### Finding the biaxial strain in the (001) plane that gives Ga5As4P (I-4) its target volume per atom

This search fixes the biaxial strain in the (001) plane for which Ga5As4P (I-4) reaches a volume per atom of 22.77 Å³, give or take 0.04 Å³. Calculations: PET-OMat-S, UPET 0.3.1. We can run the calculations only at -1.5, -0.75, 0, +0.75 and +1.5 %.

At 0 % the calculation returns 23.19 Å³. So far the value is too high, and stretching a crystal usually gives it more volume. This points to -0.75 % as the next setting. It gives 23.00 Å³.

Drawing a straight line through the last two points puts the target near -1.66 %. At -1.5 %, the nearest option, we obtain 22.79 Å³. This is within the tolerance, so the search stops here.

All runs so far appear here in order:

| strain (%) | volume per atom (Å³) |
|---|---|
| 0 | 23.19 |
| -0.75 | 23.00 |
| -1.5 | 22.79 |